Search over biaxial strain in the (100) plane for a target density in NiRu3Si4 (Pm)

We look for the biaxial strain in the (100) plane that gives NiRu3Si4 (Pm) a density of 7.501 g/cm³, to within 0.020 g/cm³, using PET-OMat-S in UPET. The setup allows runs at -3.6, -2.4, -1.2 and 0 % and at no other settings.

We start at 0 % and get 7.397 g/cm³. So far the value is too low, and stretching a crystal usually lowers its density. This points to -2.4 % as the next setting. It gives 7.601 g/cm³. Drawing a straight line through the last two points puts the target near -1.2 %. At -1.2 %, the nearest option, we obtain 7.500 g/cm³. This is within the tolerance, so the search stops here.